## Which of the crystals of three elements has the desired bulk modulus?

Among 10 crystals of three elements, I looked for one with a bulk modulus of 99 GPa (within 4 GPa), calculating candidates one by one with MACE-MPA-0 in MACE 0.3.16. The mean nearest-neighbour distance of each candidate is known from earlier calculations and is listed below.

```
candidate	structure	mean nearest-neighbour distance (Å)
Al2GaCu2	P3m1	2.47
V3Mn3Sn2	Pm	2.50
Co2NiAg	P4/mmm	2.58
InAgSb2	P-6m2	2.96
HfMoSi4	P4/mmm	2.60
HfIrAs	half-Heusler	2.65
NbNi2Ge	Pmmn	2.48
FeNiB	Cm	2.12
NiAg2Hg	C2/m	2.72
MnCd3O4	P4/mmm	2.36
```

Earlier results for crystals of three elements show that those with a larger mean nearest-neighbour distance mostly have a lower bulk modulus, and this is used to guide the choice of candidates.

The calculation for MnCd3O4, the first candidate, gives 132 GPa. That is too high, so the next candidate should have a larger mean nearest-neighbour distance: V3Mn3Sn2, at 2.50 Å. It gave 97 GPa. That matches the target of 99 GPa, so this crystal is the one looked for.